# Screening crystals of space group Imm2 for a target density of states near the Fermi level

This entry searches 10 crystals of space group Imm2 for one with a density of states near the Fermi level of 0.30 states/eV per atom, within 0.02 states/eV per atom. Each candidate is calculated in turn with SCAN in VASP. The crystal structures were relaxed with PBEsol before these calculations. The table below gives the known mean atomic mass for each candidate.

```
candidate  mean atomic mass (u)
Al3AsN2                      31
HfTa3WC5                     97
AlGaSb3As                    89
HfMo4CN4                     63
Ta3VWC5                      84
In2BAsN2                     57
In3AsN2                      75
Ga3AsN2                      52
InSbTe2Se                   114
Zr4HfCN4                     61
```

Among crystals of space group Imm2, a higher mean atomic mass has mostly gone with a higher density of states near the Fermi level in earlier results. That is a useful guide for picking the next candidate.

1. The first candidate is In2BAsN2, and its density of states near the Fermi level comes out as 0.02 states/eV per atom.
2. That is below the target. Next comes HfTa3WC5, with a higher mean atomic mass of 97 u, and it gives 0.32 states/eV per atom.

That matches 0.30 states/eV per atom within the tolerance, so this crystal is the one sought, found after two runs.